Using VASP with TPSS, the band gap was computed candidate by candidate to find which of 10 crystals that contain magnesium comes to 1.90 eV within 0.10 eV. Prior to computing the properties, each structure was relaxed with r2SCAN.

For each candidate, the known mean atomic mass is given in the following table.

| candidate | mean atomic mass (u) |
|---|---|
| MgSiAs2O8 (Amm2) | 27.52 |
| MgSiP2O8 (Amm2) | 20.19 |
| MgHg3O4 (Pmmm) | 86.26 |
| Mg2Cu3O5 (Imm2) | 31.92 |
| MgAgP (P4/nmm) | 54.38 |
| Mg4HfTiO8 (P222_1) | 32.25 |
| Mg2CdWTe6 (Imm2) | 111.05 |
| Mg2ZnCoF8 (P-1) | 27.08 |
| CaMgMn3O8 (Cm) | 27.48 |
| Y2MgP2Br2 (R3m) | 60.55 |

Since, for crystals that contain magnesium, a higher mean atomic mass has mostly been found together with a smaller band gap, this trend served as a guide for the choice.

1. Calculation starts with MgHg3O4, which gives 0.00 eV.
2. Since the value falls short, a candidate with a lower mean atomic mass comes next. That is MgAgP (54.38 u), which gives 0.00 eV.
3. Since the value is below the target, the next choice is MgSiP2O8, whose mean atomic mass is lower at 20.19 u. The result is 3.81 eV.
4. A linear estimate from the last two results places the target near a mean atomic mass of 37.33 u, so Mg4HfTiO8, at 32.25 u the closest among those left, is calculated next. It yields 3.71 eV.

No crystal meeting the criterion was found. Taken together, the computed results and the search rule place the required mean atomic mass between 32.25 u and 54.38 u, and none of the candidates not yet computed lies in this window. The nearest value obtained was 3.71 eV, for Mg4HfTiO8.